Which of the crystals of three elements meets a maximum zone-centre phonon frequency without LO shift target

One candidate at a time, the maximum zone-centre phonon frequency without LO shift is calculated with PW91 in SIESTA until one of 10 crystals of three elements gives 164 cm⁻¹ within 20 cm⁻¹. Candidates and their mean nearest-neighbour distance from prior calculations:

```
candidate	structure	mean nearest-neighbour distance (Å)
MgSc2Al	Heusler	3.01
KCaI3	P4/mbm	3.25
TaNbBi2	Imm2	2.90
HgCdTe2	P3m1	2.85
Sc3InN4	P4/mmm	2.24
NaLiS	half-Heusler	2.70
KMgAs	P4/nmm	3.00
InCu2Ag3	P-6m2	2.76
BaSb2O6	P-31m	2.13
Cd2TeS	P-4m2	2.65
```

Earlier results for crystals of three elements show that a larger mean nearest-neighbour distance mostly goes with a lower maximum zone-centre phonon frequency without LO shift. This guides the choice of the next candidate. The first candidate, Sc3InN4, gives 603 cm⁻¹. A larger mean nearest-neighbour distance should lower the result. Candidate KCaI3 (3.25 Å) gives 177 cm⁻¹. The target was 164 cm⁻¹, and this crystal meets it. Search stopped after two runs.